Which of 12 crystals of two elements has a volume per atom of 30.5 Å³, within 0.7 Å³? To find out, I calculated the volume per atom with PBEsol+SOC in the unnamed plane-wave code for one candidate after another. I already had the mean atomic mass of each candidate. The list follows.

| candidate | structure | mean atomic mass (u) |
|---|---|---|
| GeSn | I-4m2 | 95.7 |
| GaGe | I-4m2 | 71.2 |
| GeO2 | P3_121 | 34.9 |
| TaAl3 | I4/mmm | 65.5 |
| SnTe | rock salt | 123.2 |
| Mg3As2 | P-3m1 | 44.6 |
| CaSn3 | Cu3Au type | 99.1 |
| Au3Bi | Fm-3m | 200.0 |
| TlBi | CsCl type | 206.7 |
| YSn3 | Cu3Au type | 111.3 |
| BaSn3 | Cu3Au type | 123.4 |
| Li2O | Pn-3m | 10.0 |

The choice of candidates follows earlier results for crystals of two elements: there, those whose mean atomic mass is higher mostly have a volume per atom that is larger as well.

1. I started with Li2O, whose volume per atom came out as 11.8 Å³.
2. That is too low, so I moved to a crystal with a higher mean atomic mass: Au3Bi, at 200.0 u. It gave 19.9 Å³.
3. To bring the value up, I turned to a crystal with a higher mean atomic mass. That was TlBi, at 206.7 u, which gave 30.1 Å³.

With this result within the tolerance, the search is over after three runs, and this is the crystal I was after.